The task is to find the pressure at which the density of BaTiO3 (R3m) reaches 6.448 g/cm³, within 0.030 g/cm³. We answer this with PBEsol calculations in VASP. The available settings are 0, 4, 8 and 16 GPa. Calculations at any other setting cannot be requested.

The search begins with a run at 0 GPa, which gives 6.102 g/cm³. The next run uses 4 GPa. It was chosen because the value so far is too low and because pressure raises the density. The result is 6.278 g/cm³. A straight line through the last two runs reaches the target at about 7.9 GPa. The nearest setting available is 8 GPa, which gives 6.431 g/cm³. This meets the target within the tolerance, and the search is complete after three runs.